Target: a band gap of 1.80 eV for SrTiO3 (cubic perovskite), within 0.01 eV. I vary the uniaxial strain along z and calculate with PBE, using the unnamed code. I can only run the calculation at 0, +0.6, +1.2, +1.8, +2.4 and +3 %.

Starting point 0 %. Result: 1.84 eV.

Since the first run sat at an extreme setting and gave too high a value, only one direction is left to search. The next run used +1.2 %. It gave 1.80 eV. This result is within the tolerance, so no further runs are needed.